## Finding the thickness of a film with (100) faces that gives TaMo (Cmmm) a set mean nearest-neighbour distance

The question is which thickness of a film with (100) faces brings the mean nearest-neighbour distance of TaMo (Cmmm) to 2.681 Å, within 0.002 Å. Each run uses PBEsol in GPAW. The search is limited to runs at 6.4, 8, 9.6 and 11.2 Å.

Starting at 6.4 Å gives 2.632 Å.

The first run used the extreme setting and gave a value that is too low, so only settings on one side remain. The next is 8 Å, which gives 2.654 Å.

Not far enough yet. Continuing to 11.2 Å gives 2.680 Å.

This is within tolerance of the target, 2.681 Å, and the search ends after three runs.

The table below lists each run in the order it was made.

```
thickness (Å),mean nearest-neighbour distance (Å)
6.4,2.632
8,2.654
11.2,2.680
```